The target is a mean nearest-neighbour distance of 2.0129 Å for Y2MnCrO6 (P-6m2), to within 0.0020 Å. The setting varied is biaxial strain in the (10-10) plane, and each run uses MACE-MPA-0 in MACE. Of all possible settings, only -2.4, -1.2, 0, +1.2 and +2.4 % are covered by calculations.

The first run, at 0 %, gives 2.0250 Å.

It is known that stretching a crystal usually moves its atoms apart. With the current value too high, the next run uses -2.4 % and yields 2.0024 Å.

The last two runs, joined by a straight line, point to roughly -1.3 %. -1.2 % is the closest setting available and yields 2.0134 Å.

The search is complete after three runs, since the result lies within the tolerance.